## Finding the strain along [111] under uniaxial stress that gives InTe (rock salt) a chosen density

Calculations with PET-OMAD-S, run in UPET 0.3.1, can tell us at which strain along [111] under uniaxial stress the density of InTe (rock salt) comes to 6.880 g/cm³, within a tolerance of 0.005 g/cm³. The calculations can only be carried out at a fixed set of settings, namely -2.4, -1.2, 0, +1.2 and +2.4 %.

Starting at -2.4 %, the calculation returns 6.976 g/cm³.

It is known that stretching a crystal usually lowers its density. Because the result obtained so far is too high, the next run uses 0 %, and it yields 6.933 g/cm³.

Drawing a straight line through the two most recent results points to about +3.0 %. We take the closest setting, +2.4 %, and get 6.883 g/cm³.

With this, the target of 6.880 g/cm³ is met within the tolerance, and no further runs are needed.